Out of 12 crystals of three elements, I wanted one whose band gap came to 3.1 eV within 0.2 eV. I ran HSEsol calculations in VASP, one candidate after another. The crystal structures had been relaxed with PBE before these calculations. Here is the mean atomic mass for each candidate, which was known beforehand.

\begin{tabular}{lrr}
\hline
candidate & structure & mean atomic mass (u) \\
\hline
NaYbSe2 & R-3m & 88.5 \\
SnPbF4 & P2\_1 & 67.0 \\
AlIn3Bi4 & P-43m & 150.9 \\
ScTaO4 & P-4m2 & 48.3 \\
Li3TaO4 & Pmn2\_1 & 33.2 \\
HfTiO4 & P2\_1/m & 48.4 \\
VTlC2 & R3m & 69.8 \\
GaIn3N4 & P3m1 & 58.8 \\
Ni2TeSe & P-6m2 & 81.0 \\
CaMgS2 & R-3m & 32.1 \\
Sc3InN4 & Cmmm & 38.2 \\
AlInO3 & R-3c & 38.0 \\
\hline
\end{tabular}

Earlier results for crystals of three elements showed that those with a higher mean atomic mass mostly had a smaller band gap, so I used that to guide the choice. The search began with Li3TaO4, for which I got 6.7 eV. That was too high, so I took a crystal with a higher mean atomic mass next: Ni2TeSe, with a mean atomic mass of 81.0 u. It gave 0.0 eV. From a linear estimate based on the last two results, the target corresponded to a mean atomic mass of roughly 58.9 u. The closest remaining candidate was GaIn3N4, at 58.8 u, which gave 0.8 eV. Since the value was too low, I went for AlInO3, with a lower mean atomic mass of 38.0 u. It came out at 3.5 eV. Joining the last two results with a straight line gave about 41.1 u for the mean atomic mass needed. I picked Sc3InN4 (38.2 u), the nearest one left, and got 1.8 eV. No untried candidate had a mean atomic mass between 38.0 u and 38.2 u, which is where the results and the search rule placed the crystal we were after. I closed the search at that point. The closest value came from AlInO3, at 3.5 eV.